The question addressed by these r2SCAN calculations in VASP is at which biaxial strain in its plane the band gap of AlI3 (single layer) equals 2.976 eV, within a tolerance of 0.004 eV. Runs can be performed at 0, +1, +2 and +3 %, and at no settings in between.

A first calculation at 0 % returns 2.878 eV. The opening run sat at one end of the available settings, and the value it produced was too low. The remaining candidates all lie on one side, so +2 % comes next. Its result is 2.968 eV. Since the change was in the right direction but too small, the next calculation goes further, to +3 %, and gives 2.987 eV. Both neighbouring settings, +2 % and +3 %, miss the tolerance, although the target of 2.976 eV lies between their results. The search therefore reports +2 % as the closest, with 2.968 eV. Interpolating linearly between the two results gives an estimate of about +2.4 %.